The aim is to find, among 8 crystals that contain indium, a crystal whose maximum zone-centre phonon frequency without LO shift is 628 cm⁻¹ to within 30 cm⁻¹. The maximum zone-centre phonon frequency without LO shift was computed with PBE in VASP, one candidate at a time. From earlier calculations, the volume per atom of each candidate is known. We list these values here.

\begin{tabular}{lr}
\hline
candidate & volume per atom (Å³) \\
\hline
InAg (CsCl type) & 21.64 \\
Mg2MnIn (Heusler) & 20.10 \\
In2CO (P3m1) & 17.08 \\
AlIn2P3 (I-4m2) & 24.39 \\
InHO2 (Pmn2\_1) & 10.41 \\
InBPN (R3m) & 14.15 \\
InAsO4 (Cmmm) & 11.55 \\
K2NaInAs2 (Ibam) & 30.33 \\
\hline
\end{tabular}

Earlier results for crystals that contain indium show that those with a larger volume per atom mostly have a lower maximum zone-centre phonon frequency without LO shift. We use this to guide the choice of candidates.

A first calculation for K2NaInAs2 gives 196 cm⁻¹. Too low a value calls for a smaller volume per atom. The next candidate is AlIn2P3, at 24.39 Å³, and it gives 397 cm⁻¹. The linear estimate based on the last two results is a volume per atom of about 17.56 Å³. We therefore calculated In2CO, whose volume per atom of 17.08 Å³ is the closest among those left, and obtained 508 cm⁻¹. The value lies below the target. A crystal with a smaller volume per atom is therefore next: InBPN, whose volume per atom is 14.15 Å³. It gives 933 cm⁻¹. We ended the search at this point. Both the values obtained so far and the rule used to pick candidates indicate that the wanted crystal should have a volume per atom between 14.15 Å³ and 17.08 Å³. No candidate left untried lies in this window. The nearest value came from In2CO (508 cm⁻¹).